**Choosing from crystals of space group Cm on the basis of band gap**

This entry seeks a crystal with a band gap of 0.6 eV, within 0.1 eV, among 13 crystals of space group Cm. Each candidate is calculated in turn with PBE, using GPAW 26.7.0. The formation energy of each candidate is known from earlier calculations and is listed below.

```
candidate	formation energy (eV/atom)
MgBeCd2Te4	-0.50
Ga4Se2SI	-0.34
Al2GaIn9As12	-0.28
Cs4P3Br3	-1.02
SrSiGe2S5	-0.62
Hf2TiVO8	-3.00
Cd3Pb2TeSe4	-0.47
BaSrAl7Ga	-0.27
Zn2CdSe2S	-0.70
B2SbN3	-0.35
Si6GeSn2C3	0.36
Si5Ge6Pb	0.10
Mg10Al3Cd	-0.01
```

Among crystals of space group Cm, a higher formation energy has mostly gone with a smaller band gap in earlier results, and the choice is guided by this.

1. For Si5Ge6Pb, the first candidate, the band gap comes out at 0.0 eV.
2. The result falls short of the target. The next candidate is therefore SrSiGe2S5, whose formation energy is lower at -0.62 eV/atom, and it yields 0.8 eV.
3. Drawing a straight line through the two latest results gives a formation energy of roughly -0.44 eV/atom. Cd3Pb2TeSe4, with -0.47 eV/atom, is nearest among those remaining and returns 1.1 eV.
4. Cd3Pb2TeSe4 does not follow the expected tendency: its result moves away from the target, so factors other than the formation energy play a part. With the result above the target, Mg10Al3Cd follows, having a formation energy of -0.01 eV/atom, which is higher. Its result is 0.0 eV.
5. A linear estimate from the last two results places the target near a formation energy of -0.26 eV/atom. The closest remaining candidate is BaSrAl7Ga, at -0.27 eV/atom, which yields 0.0 eV.
6. The value lies below the target, so B2SbN3, whose formation energy of -0.35 eV/atom is lower, is calculated next, giving 0.7 eV.

With the target of 0.6 eV met within the tolerance, the search ends here, after six runs, with this crystal.